Using r2SCAN in VASP, candidates from 10 crystals that contain vanadium are calculated one after another until one has a density of 4.38 g/cm³, within 0.30 g/cm³. Already available for all candidates is the mean atomic mass:

| candidate | mean atomic mass (u) |
|---|---|
| HfTa2V2C5 (Immm) | 70.23 |
| TiVW2O8 (Cmm2) | 49.54 |
| TiV3W8 (P-4m2) | 139.28 |
| V3Cr (Fm-3m) | 51.21 |
| VWN2 (Pmma) | 65.70 |
| HfVNiPt5Si8 (Pm) | 93.01 |
| NbVSi3C5 (P3m1) | 28.82 |
| Ta5VN6 (P-6) | 86.64 |
| TaVPC (P-6m2) | 68.72 |
| V3Cu (Cu3Au type) | 54.09 |

Earlier results for crystals that contain vanadium show that those with a higher mean atomic mass mostly have a higher density. This guides the choice here. The first candidate is TaVPC. Its density comes out at 7.41 g/cm³. Too high, so next is NbVSi3C5, with its lower mean atomic mass (28.82 u). It comes out at 4.24 g/cm³. This is the crystal the search was for, and no further candidate is checked.